## Search for a specified mean nearest-neighbour distance among crystals that contain aluminium

This memo describes a search among 9 crystals that contain aluminium for one with a mean nearest-neighbour distance of 2.547 Å, within 0.020 Å. Candidates are calculated one by one with PBE in the unnamed plane-wave code. The mean atomic masses of the candidates are known beforehand and are tabulated below.

| candidate | structure | mean atomic mass (u) |
|---|---|---|
| AlGaIn2SeS5 | P1 | 56.56 |
| AlP | wurtzite | 28.98 |
| Al3In3SbAs2P3 | P31m | 65.83 |
| AlGaIn2N4 | P3m1 | 47.80 |
| Al2Cu2Pt | C2/m | 75.23 |
| Al12Ni2Rh6IrRu3 | Fmm2 | 64.75 |
| Al3Ga3Co2Pt2 | Pm | 79.81 |
| Al3In2CuO8 | Cm | 35.87 |
| Al2GaP3 | Imm2 | 36.10 |

For crystals that contain aluminium, earlier results indicate that the mean nearest-neighbour distance is mostly larger where the mean atomic mass is higher. This trend is used to select the next candidate.

The initial candidate is Al3In2CuO8, which gives 1.902 Å.

With the result too low, a candidate with a higher mean atomic mass is selected, namely Al2Cu2Pt at 75.23 u. It yields 2.572 Å.

To lower the result, the next crystal has a lower mean atomic mass: Al3In3SbAs2P3, at 65.83 u. Its calculation gives 2.527 Å.

The search is therefore complete, with this crystal as the result after three runs.